This search seeks the strain along [110] under uniaxial stress for which TiCo2Sn (Heusler) has a volume per atom of 14.005 Å³, with a tolerance of 0.010 Å³. Each run is a PET-OMat-S calculation performed in UPET. Calculations are available only at the following settings: -1, 0, +1 and +2 %.

The search begins at 0 %, where the result is 14.079 Å³. The result up to this point is too high. Given that stretching a crystal usually gives it more volume, the setting -1 % is examined next. It gives 14.010 Å³. With this result inside the tolerance, the search is complete after two runs.